### Crystals of space group R3m: selection by maximum zone-centre phonon frequency without LO shift

Among 14 crystals of space group R3m, a crystal is sought whose maximum zone-centre phonon frequency without LO shift is 260.2 cm⁻¹, within 20.0 cm⁻¹. Each candidate is calculated in turn with r2SCAN, using the unnamed plane-wave code.

The volume per atom of every candidate is known from previous calculations and is tabulated as follows.

```
candidate    volume per atom (Å³)
Ga7Sb3As4                   25.34
AlCuSeS                     20.21
GaAlN2                      10.90
In2CS                       20.95
InN                         15.61
Al3In2As2P3                 23.49
Zn5Cd2Te7                   30.42
CdPbTeSe                    28.65
Hg2TeS                      30.66
Al3Ga2AsP4                  20.90
SiGe                        21.37
Y2O3                        15.18
Ga5SbAs3P                   23.40
ZnCdSeS                     23.97
```

Previous calculations on crystals of space group R3m show a tendency for the maximum zone-centre phonon frequency without LO shift to be lower when the volume per atom is larger, and this informs the selection. The search begins with Al3Ga2AsP4. Its maximum zone-centre phonon frequency without LO shift is calculated as 473.2 cm⁻¹. The value lies above the target. The next candidate has a larger volume per atom: CdPbTeSe, at 28.65 Å³, which gives 133.2 cm⁻¹. Drawing a straight line through the two latest results gives a volume per atom of about 25.76 Å³. Ga7Sb3As4, with 25.34 Å³, is closest among those left and yields 263.0 cm⁻¹. This matches the target of 260.2 cm⁻¹ within the tolerance, so the search is complete.